Crystals that contain yttrium: picking one by its band gap

Out of 15 crystals that contain yttrium, we look for one with a band gap of 3.73 eV, within 0.10 eV, and compute the band gap one candidate at a time with revPBE in GPAW. The geometry comes from another method: we relax each crystal structure with PBEsol before computing anything else.

We start with what we have, the mean atomic mass of every candidate:

| candidate | mean atomic mass (u) |
|---|---|
| CaY2Te2Se2 (P2/m) | 90 |
| YSc2AlO6 (P-6m2) | 30 |
| Y3AgTeSeS3 (P-6) | 75 |
| YAuTe2 (P3m1) | 135 |
| YScInN3 (Imm2) | 48 |
| YScAl2N4 (P4/mmm) | 30 |
| YTiGe (P4/nmm) | 70 |
| YIn2BiO6 (P-3m1) | 62 |
| YAlO3 (R-3c) | 33 |
| YScFe4 (F-43m) | 60 |
| Y6AlGaN8 (P3m1) | 46 |
| Y3NbO7 (Cmcm) | 43 |
| Y6TaNbO14 (C2/m) | 47 |
| Y8BiSb3S6 (P-6m2) | 82 |
| YScInN3 (P-3m1) | 48 |

For crystals that contain yttrium, earlier results tell us something useful: when the mean atomic mass is higher, the band gap is mostly smaller. So we let the mean atomic mass steer the search. First up is YAuTe2. It comes out at 0.21 eV. The result is below the target, so we go for a lower mean atomic mass. With YTiGe, at 70 u, we get 0.00 eV. That goes against the rule of thumb: YTiGe takes us away from the target. Clearly mean atomic mass isn't the whole story, so we continue. Since we're below the target, we try YSc2AlO6, with its lower mean atomic mass of 30 u. It gives 3.68 eV. This crystal fits 3.73 eV, and the search ends here after three runs.